The question is which strain along [001] under uniaxial stress gives AlCoNiPt (Pmmm) a Fermi velocity of 2.27 ×10⁵ m/s, with a tolerance of 0.01 ×10⁵ m/s. PBEsol calculations in GPAW settle it. Only the settings -2, -1, 0, +1 and +2 % are available for calculation, and no values in between can be run.

The search begins at -2 %, with a result of 2.43 ×10⁵ m/s.

The first run used the setting at one end of the range, and its result was too high. Only settings on one side remain, so the next run used 0 %, which gave 2.34 ×10⁵ m/s.

By a straight line through the last two runs, the target lies at about +1.6 %. Taking the nearest setting, +2 %, the result is 2.27 ×10⁵ m/s.

That result is within the tolerance, and the search stops after three runs.

The table below lists every run described above, in the order in which they were made.

\begin{tabular}{lr}
\hline
strain (\%) & mean Fermi velocity (×10⁵ m/s) \\
\hline
-2 & 2.43 \\
0 & 2.34 \\
2 & 2.27 \\
\hline
\end{tabular}